This search goes through 12 films that contain gadolinium looking for an electron affinity of 2.32 eV (tolerance 0.10 eV). Each candidate is calculated on its own, using PBEsol in VASP.

Earlier calculations give the mean nearest-neighbour distance for all candidates, collected in this table.

```json
[
  {"candidate": "Gd2O3(0001)", "crystal structure": "P-3m1", "film": "5.8 Å", "mean nearest-neighbour distance (Å)": 2.30},
  {"candidate": "GdN(110)", "crystal structure": "rock salt", "film": "7.0 Å", "mean nearest-neighbour distance (Å)": 2.24},
  {"candidate": "NaGdSeS(11-20)", "crystal structure": "R3m", "film": "8.1 Å", "mean nearest-neighbour distance (Å)": 2.70},
  {"candidate": "RbGdS2(11-20)", "crystal structure": "R-3m", "film": "4.1 Å", "mean nearest-neighbour distance (Å)": 2.77},
  {"candidate": "Gd2SO2(0001)", "crystal structure": "–", "film": "12 Å, S at the surface", "mean nearest-neighbour distance (Å)": 2.44},
  {"candidate": "LaGdO3(11-20)", "crystal structure": "P3m1", "film": "3.8 Å", "mean nearest-neighbour distance (Å)": 2.17},
  {"candidate": "KGdS2(11-20)", "crystal structure": "R-3m", "film": "4.0 Å", "mean nearest-neighbour distance (Å)": 2.72},
  {"candidate": "Gd2SeO2(101)", "crystal structure": "I4/mmm", "film": "3.6 Å", "mean nearest-neighbour distance (Å)": 2.28},
  {"candidate": "RbGdSe2(11-20)", "crystal structure": "R-3m", "film": "6.3 Å", "mean nearest-neighbour distance (Å)": 2.93},
  {"candidate": "GdCl3(0001)", "crystal structure": "P6_3/m", "film": "8.1 Å", "mean nearest-neighbour distance (Å)": 2.69},
  {"candidate": "GdY2N3(11-20)", "crystal structure": "P-3m1", "film": "6.9 Å", "mean nearest-neighbour distance (Å)": 2.22},
  {"candidate": "KGdO2(11-20)", "crystal structure": "R-3m", "film": "5.2 Å", "mean nearest-neighbour distance (Å)": 2.35}
]
```

Earlier work on films that contain gadolinium suggests a rule of thumb: where the mean nearest-neighbour distance is larger, the electron affinity is mostly larger too. We follow it here. Run 1 is Gd2O3(0001), and the electron affinity comes out as 2.92 eV. Too high, so we chose GdY2N3(11-20), with a smaller mean nearest-neighbour distance of 2.22 Å. It gives 1.92 eV. Going by a linear estimate, the target sits at a mean nearest-neighbour distance of about 2.25 Å. We ran GdN(110) (2.24 Å), the closest left, and got 1.93 eV. Too low, so we chose Gd2SeO2(101), with a larger mean nearest-neighbour distance of 2.28 Å. It gives 2.36 eV. So this crystal is the one the search was after. Done after four runs.